Screening crystals of three elements for one particular mean nearest-neighbour distance

Among 8 crystals of three elements, we look for a mean nearest-neighbour distance of 2.5144 Å, within 0.0200 Å. Calculations with PET-OMAD-S in UPET 0.3.1 handle one candidate at a time.

Each candidate comes with a known mean atomic mass:

```
candidate	structure	mean atomic mass (u)
In7SbAs6	I-4m2	98.2
AlGaBi2	P3m1	128.7
Ta3WSe8	Cmmm	113.2
CaMgO2	Pmmn	24.1
CdPb2Te3	P-3m1	151.6
Si2GeSn	P3m1	61.9
GaInO2	R-3m	54.1
Hf2NbN2	R3m	95.6
```

In earlier results for crystals of three elements, those with a higher mean atomic mass mostly had a larger mean nearest-neighbour distance. This rule shapes which candidate comes next.

Starting with Hf2NbN2, we get 2.2208 Å.

The result falls short. We turn to a crystal with a higher mean atomic mass: AlGaBi2, at 128.7 u. Its result is 2.7419 Å.

Drawing a straight line through the last two results suggests a mean atomic mass of about 114.2 u. Next is Ta3WSe8, which comes nearest with 113.2 u. It returns 2.5088 Å.

This crystal matches 2.5144 Å closely enough. The search is over.